This entry follows a search through 11 point defects in crystals that contain selenium for a change in volume per atom of 3.840 %, within 0.200 %. Each candidate is calculated in turn with r2SCAN+D3(BJ), using VASP. Earlier calculations have already provided the distance to the site's neighbours for all candidates. They are:

\begin{tabular}{lrrr}
\hline
candidate & crystal structure & defect & mean distance to neighbours (Å) \\
\hline
BiSbTeSe2 & Cm & P-doped, cell of 30 atoms & 2.6894 \\
W3MoTe4Se4 & Pm & 25\% Br & 2.6093 \\
BiSe & P-3m1 & Cl-doped, cell of 36 atoms & 2.9729 \\
Ga4In2Se3S3 & Cm & 12.5\% Si & 2.3294 \\
Ga4Te3Se & P3m1 & 25\% Cd & 2.7516 \\
NbW2MoSe8 & Pmm2 & P-doped, cell of 24 atoms & 2.4026 \\
Sb2TeSe2 & R3m & 14.3\% Bi & 2.9920 \\
TaMoSe4 & P-6m2 & Te-doped, cell of 24 atoms & 2.7609 \\
Zr2TeSe2S & P3m1 & Bi-doped, cell of 36 atoms & 2.9755 \\
W4TeSe7 & Pm & 25\% Bi & 2.9382 \\
HfTiSe4 & P-3m1 & 25\% Cl & 2.6142 \\
\hline
\end{tabular}

The choice is guided by earlier results for point defects in crystals that contain selenium, where the change in volume per atom is mostly larger when the distance to the site's neighbours is larger.

The first candidate is Ga4Te3Se with 25% Cd, with a change in volume per atom of 0.987 %. The result is below the target, so the next candidate should have a larger distance to the site's neighbours. W4TeSe7 with 25% Bi, with 2.9382 Å, comes out at 10.358 %. A linear estimate from the last two results points to a distance to the site's neighbours of about 2.8084 Å. The closest remaining candidate is Te-doped TaMoSe4, at 2.7609 Å, and it gives 1.813 %. No match this time. For the target (3.840 %), the results and the selection rule point to a distance to the site's neighbours somewhere between 2.7609 Å and 2.9382 Å, and none of the candidates left to try lies there. Closest so far: Te-doped TaMoSe4, with 1.813 %.